I look among 12 crystals that contain molybdenum for one with a transverse speed of sound of 2.822 km/s, within 0.080 km/s. Each candidate is calculated separately with MACE-MPA-0 in MACE 0.3.16. The following table gives the known mean atomic mass of every candidate.

```
candidate           mean atomic mass (u)
CrWMo2N4 (P3m1)                       60
CrMo5Si2 (P-4m2)                      73
ZrTi2MoC4 (C2/m)                      41
WMoSbAsP2 (Cm)                        90
TiNb2Co7Mo3 (R3m)                     72
PtMo2 (R32)                          129
HfMoGe (I4mm)                        116
TiMoCN (Pm)                           42
Co4Ni5Mo3 (P4/mmm)                    68
WMoTe2O12 (P4/mmm)                    45
Mo3Sb2 (R-3m)                        106
TiCrMoN3 (P3m1)                       40
```

Earlier results for crystals that contain molybdenum show that those with a higher mean atomic mass mostly have a lower transverse speed of sound. I use this to choose the next candidate.

1. I start with Mo3Sb2. The calculation gives 1.832 km/s.
2. The result is below the target. I therefore choose CrMo5Si2, with a lower mean atomic mass of 73 u, and get 3.705 km/s.
3. The last two results, joined by a straight line, point to a mean atomic mass of about 89 u. I pick WMoSbAsP2, the nearest remaining candidate with 90 u, which gives 2.863 km/s.

That fits 2.822 km/s within the tolerance, and the search ends after three runs.